For La (fcc), the biaxial strain in the (001) plane is sought at which the density of states near the Fermi level equals 1.824 states/eV per atom to within 0.005 states/eV per atom. The density of states near the Fermi level is calculated with WC using Elk. All calculations start from geometries relaxed with PBEsol. Calculations could be carried out only at the following settings: -2, -1, 0, +1 and +2 %.

At 0 %, the result was 1.774 states/eV per atom. The value falls short of the target, and one run alone does not indicate the direction. A second run at -2 % gave 1.727 states/eV per atom.

According to a linear estimate based on the last two runs, the target lies at about +2.1 %. The nearest possible setting is +2 %, and it gave 1.825 states/eV per atom. This result falls within the accepted tolerance around the target of 1.824 states/eV per atom. No further setting was tested.